**Finding the pressure that gives GeCl3 (R-3) the wanted onset of strong absorption**

For GeCl3 (R-3), we search for the pressure that gives an onset of strong absorption of 5.503 eV within 0.002 eV, calculating each setting with G0W0+BSE in VASP. Before the calculations, all structures were relaxed with a different method, HSE06+D3. Keep in mind that calculations are available only at 0, 1, 2, 3 and 4 GPa, so the answer has to be one of these settings.

The calculation at 0 GPa comes out at 5.383 eV.

A value that is too low at an extreme setting leaves only one direction open. Accordingly, 2 GPa was examined next, and it gave 5.478 eV.

Not far enough yet. A run further along, at 3 GPa, yields 5.499 eV.

Since the last step helped but did not reach the target, we push on to 4 GPa and get 5.510 eV.

The search ends without a match. The neighbouring settings 3 GPa and 4 GPa give results on either side of 5.503 eV, and both fall outside the tolerance. Of the two, 3 GPa comes closest, at 5.499 eV. Interpolating linearly between them puts the target at about 3.4 GPa.